Goal: the biaxial strain in the (100) plane at which the minimum direct gap of ZrTiO4 (Cmmm) reaches 2.31 eV, within 0.01 eV. Calculations use LDA in SIESTA. The choice is limited to -1.6, -0.8, 0, +0.8 and +1.6 %. Runs at other settings are not possible.

The search starts at 0 %, which gives 2.24 eV.

Below target. With one point the trend is unknown, so +1.6 % is tried next. Result: 2.17 eV.

Drawing a straight line through the two latest runs points to about -1.60 %. So the next run is at -1.6 %, which gives 2.31 eV.

The target was 2.31 eV. This result is within the tolerance. No further runs are needed.